**Screening crystals of four elements by effective electron mass**

Which of 13 crystals of four elements has an effective electron mass of 0.533 mₑ, within 0.020 mₑ? The effective electron mass is calculated with PBEsol in ABINIT 10.8.3 for one candidate at a time. The geometries come from an earlier relaxation with PBE.

The table below lists the band gap of each candidate, taken from calculations made earlier.

```
candidate	structure	band gap (eV)
ZnCd2Se2S	I-4m2	0.63
Sr2CaMgF8	I4/mmm	6.04
Be2InN2Cl	P-6m2	0.75
ScAl2BiO6	R3	2.67
ScAl2GaO6	R3	4.13
AlGaInP3	P3m1	0.90
BaSrHf2O6	Fm-3m	3.61
SiGe2SnO8	Cmm2	1.34
SnPbTeS	Pm	0.40
YScInN3	P3m1	1.14
Mg2ZnSe2S	I-4m2	1.92
ZnPb2Se2S	I-4m2	0.74
Sr2ZrTiO6	P4/mmm	2.28
```

The choice of candidates rests on earlier results for crystals of four elements: in these, a larger band gap usually comes with a larger effective electron mass.

For ScAl2GaO6, the first candidate, the calculated effective electron mass is 0.423 mₑ. This is too low, so a crystal with a larger band gap comes next: Sr2CaMgF8, with a band gap of 6.04 eV. It gives 0.548 mₑ. This crystal is therefore the one sought, and the search ends.